## The band gap of Zn2SeS (P-4m2) as a function of biaxial strain in the (110) plane

Calculations with HSE06@PBE in GPAW are used to find the biaxial strain in the (110) plane at which the band gap of Zn2SeS (P-4m2) comes to 2.528 eV, to within 0.004 eV. Prior to these calculations, the structures had been relaxed with PBE. Calculations are available only at -1.5, -0.75, 0, +0.75 and +1.5 %.

Starting at -0.75 %, the calculation gives 2.519 eV.

Since the result falls short of the target and the direction of the dependence is not yet known, a further run follows at -1.5 %. The result there is 2.528 eV.

The value is thus close enough to the target of 2.528 eV, and the search concludes.